# Screening crystals that contain nitrogen for a target longitudinal speed of sound

The target was a longitudinal speed of sound of 9.16 km/s, within 0.10 km/s, and the candidates were 12 crystals that contain nitrogen. I calculated them one at a time with PBEsol in the unnamed plane-wave code. For every candidate the mean atomic mass was already available, as listed below.

```
candidate    structure  mean atomic mass (u)
InN        zinc blende                    64
NbMoN2            Imm2                    54
ZrHf2CN2          Imm2                    81
HfTaVN3            P-6                    75
TaWN              P3m1                   126
Sc3In2N5          C2/m                    43
TiCrCN          P4/mmm                    31
TaWMo2N4          Amm2                    77
VMoN2             Pnnm                    44
Ti2RuMoN2         Imm2                    53
ZrHfTi2N2         Cmmm                    66
ZrHfTi2N4       P4/mmm                    53
```

Among crystals that contain nitrogen, earlier results showed mean atomic mass and longitudinal speed of sound mostly moving in opposite directions: a higher mean atomic mass usually meant a lower longitudinal speed of sound. This guided the choice. My first pick was ZrHfTi2N2, with a result of 6.67 km/s. Since the value was too low, I went for Sc3In2N5, with a lower mean atomic mass of 43 u. It came out at 7.64 km/s. That was too low, so I took a crystal with a lower mean atomic mass next: TiCrCN, with a mean atomic mass of 31 u. It gave 9.19 km/s. Since that was close enough to 9.16 km/s, this crystal was the one sought.